Search across crystals that contain selenium for a given minimum direct gap

Which of the 13 crystals that contain selenium has a minimum direct gap of 0.941 eV, to within 0.060 eV? The minimum direct gap is calculated for one candidate at a time with GLLB-SC in GPAW 26.7.0. The geometries used here were obtained from an earlier relaxation with PBE+D3(BJ). The candidates, with their known values of mean atomic mass, are as follows.

| candidate | structure | mean atomic mass (u) |
|---|---|---|
| GaIn3Se3S | P3m1 | 85.39 |
| YInSe2S | R3m | 78.75 |
| GaInTeSe | Cm | 97.78 |
| MgPbSeS | P3m1 | 85.63 |
| Mo4SeS7 | P3m1 | 57.27 |
| MoSe2 | R3m | 84.63 |
| Hf3SeS5 | P31m | 86.08 |
| WMo3Se5S3 | P3m1 | 80.23 |
| Ga3Se2S | Cm | 66.53 |
| GaInTeSe | P3m1 | 97.78 |
| W4SeS7 | Pm | 86.56 |
| WTeSe | P-6m2 | 130.14 |
| Mo3Se5S | Cm | 79.42 |

In earlier results for crystals that contain selenium, crystals whose mean atomic mass is higher mostly have a minimum direct gap that is smaller. This trend steers the search.

The search starts with Hf3SeS5. Its minimum direct gap comes out at 2.311 eV.

Since the value is too high, WTeSe is tried next because of its higher mean atomic mass of 130.14 u. Its result is 0.957 eV.

With this result inside the tolerance, the crystal sought has been found.